A crystal with an ionisation energy of 4.607 eV, within 0.060 eV, was searched for among 10 single layers. To this end, the ionisation energy was computed with CP2K, using optB88-vdW, for one candidate at a time.

The mean nearest-neighbour distance of each candidate, as known from earlier calculations, is listed in the following table.

```
candidate   mean nearest-neighbour distance (Å)
WMoS4                                     2.418
Hf3Se5S                                   2.624
Hf2TiS6                                   2.485
Pb8Se5S3                                  2.788
HfO2                                      2.092
ZrHf4TiS12                                2.512
ZrSeS                                     2.622
WMoO4                                     2.029
ZrIN                                      2.474
ZrHfS4                                    2.545
```

The choice of the next candidate was based on earlier results for single layers, according to which a larger mean nearest-neighbour distance is mostly accompanied by a lower ionisation energy.

Initially, ZrHf4TiS12 was calculated, and its ionisation energy was found to be 6.689 eV. The result lay above the target. Accordingly, a candidate with a larger mean nearest-neighbour distance was selected, namely Pb8Se5S3 (2.788 Å), which gave 4.607 eV. This crystal matches the target of 4.607 eV within the tolerance and was accordingly taken as the result of the search.